At which pressure does the lattice parameter c of LiVBrN (P-6m2) come to 12.45 Å, within 0.05 Å? This is answered with calculations in VASP, using PBE+D3(BJ). Calculations are available only at 0, 2, 4 and 6 GPa.

We begin with a run at 6 GPa. This gives 12.03 Å. The current value is too low. From physics, pressure usually shortens the lattice parameters. The search therefore moves to 4 GPa. This run gives 12.18 Å. The last two runs define a straight line. That line meets the target at about 0.4 GPa. The next run is at the nearest available setting, 0 GPa, and gives 12.58 Å. A straight line through the last two runs reaches the target at about 1.3 GPa. The nearest available setting is 2 GPa. It gives 12.35 Å. The settings 0 GPa and 2 GPa are neighbours. The target of 12.45 Å lies between their results. Neither result is within the tolerance. The closer one comes from 2 GPa, with 12.35 Å. A straight line between the two results reaches the target at about 1.1 GPa.